## Dependence of the band gap of Si (diamond) on thickness of a hydrogen-capped film with (111) faces

At what thickness of a hydrogen-capped film with (111) faces does the band gap of Si (diamond) reach 1.50 eV within 0.02 eV? Runs with HSE06 in Quantum ESPRESSO 7.5 settle this. Geometries come from a separate, earlier relaxation with PBE. Calculations are available only at 9.5, 12.6, 15.8 and 18.9 Å, so the answer must be chosen from these settings.

A first calculation at 12.6 Å yields 1.65 eV.

This is too high, and one run does not show which way to go, so a second run follows at 9.5 Å. It gives 1.79 eV.

With the previous step leading away from the target, a run on the opposite side at 15.8 Å gives 1.55 eV.

Moving on in the same direction to 18.9 Å gives 1.49 eV, since the previous step had not gone far enough.

The target of 1.50 eV is thereby reached within the tolerance, after four runs in total.